The goal is a surface energy of 1.885 J/m² for Al2O3 (C2/m), with a tolerance of 0.006 J/m². We vary the thickness of a film with (001) faces and calculate each case with LDA in Quantum ESPRESSO 7.5. Not every setting can be computed. The runs are limited to 5.4, 10.9, 16.3 and 21.7 Å.

Our first run is at 21.7 Å. It yields 1.903 J/m². The first setting tried was the outermost one available. The value it produced was too high. Only one direction is left open. The next run uses 16.3 Å and returns 1.902 J/m².

The direction was right and the step too short. A run further on, at 5.4 Å, gives 1.336 J/m². One side of the target is covered by 5.4 Å, the other by 16.3 Å. The next run, at 10.9 Å, sits between them and gives 1.888 J/m². That value is near enough to the target, so we stop after four runs.